Which of 11 crystals of three elements has a mean nearest-neighbour distance of 2.780 Å, within 0.040 Å? We calculate the mean nearest-neighbour distance one candidate at a time with PET-OMat-S in UPET.

Below, we list the mean atomic mass of each candidate, available before the search.

| candidate | structure | mean atomic mass (u) |
|---|---|---|
| GaFe2Co | F-43m | 60.1 |
| Hf4AlGe | I422 | 135.6 |
| InNiAu2 | P4/mmm | 141.9 |
| Si2GeN4 | I-42d | 26.4 |
| TiVO4 | Pnc2 | 27.1 |
| Si3Ge4Sn | Cm | 61.7 |
| NbSi4C5 | I-4m2 | 26.5 |
| MnAlCo2 | Heusler | 49.9 |
| Al5GaAs6 | Pmm2 | 54.5 |
| TiPtSi2 | Pmn2_1 | 74.8 |
| AlCuS2 | I-42d | 38.7 |

The choice follows a trend from earlier results for crystals of three elements: where the mean atomic mass is higher, the mean nearest-neighbour distance is mostly larger.

For MnAlCo2, the first candidate, we get 2.461 Å.

We are below the target and move to a higher mean atomic mass: TiPtSi2, at 74.8 u, yields 2.569 Å.

A linear estimate from the last two results suggests a mean atomic mass of roughly 123.4 u. The closest remaining candidate is Hf4AlGe, with 135.6 u, whose calculation yielded 2.793 Å.

This crystal meets the criterion, and the search closes.